Which pressure gives Pd (fcc) a density of states near the Fermi level of 2.18 states/eV per atom, to within 0.01 states/eV per atom? This is determined by calculations with PBE in GPAW 26.7.0. No settings other than 0, 5, 10 and 20 GPa can be run.

At 0 GPa, the result is 2.24 states/eV per atom. Because the first run sat at the edge of the range and its value was too high, the search can only move in one direction. 5 GPa is next and yields 2.18 states/eV per atom. This matches the target within tolerance. Two runs in total.